Calculations with PBEsol in VASP 6.6.1 were used to find the biaxial strain in the (11-20) plane at which MgCd2SeS2 (P3m1) attains a density of 4.392 g/cm³, within 0.005 g/cm³. Calculations can be performed only at the following settings: -2.4, -1.6, -0.8 and 0 %.

The first run, at 0 %, gave 4.323 g/cm³.
The result up to this point was too low. This, together with the fact that stretching a crystal usually lowers its density, led to -1.6 % being calculated next, and 4.391 g/cm³ was obtained.
This lies within the tolerance, and the search was ended after two runs.